The aim was to find which of 13 crystals of space group P6_3/mmc that contain ruthenium has a density of states near the Fermi level of 1.33 states/eV per atom to within 0.04 states/eV per atom. Candidates were calculated one after another with the unnamed plane-wave code at the r2SCAN level.

The table below summarizes the mean atomic mass of the candidates, which was known prior to the search.

```
candidate	mean atomic mass (u)
NbRu3	99.03
Ru2B3	46.91
Ru3Ge	93.96
Zr2RuN	74.38
Ru3W	121.76
Zr2RuC	73.88
IrRu3	123.86
VRu3	88.54
Zr2RuB	73.58
RuB2	40.90
Zr2RuSi	77.90
Ti2RuC	52.20
Hf2RuC	117.52
```

For crystals of space group P6_3/mmc that contain ruthenium, earlier results indicate that the density of states near the Fermi level is mostly higher when the mean atomic mass is higher. This relation was applied in selecting the candidates.

The calculation for Ti2RuC, chosen as the first candidate, yielded 0.69 states/eV per atom. The result lay below the target. Accordingly, a candidate with a higher mean atomic mass was selected, namely NbRu3 (99.03 u), which gave 1.29 states/eV per atom. This crystal is therefore the one that was sought, and the search was ended.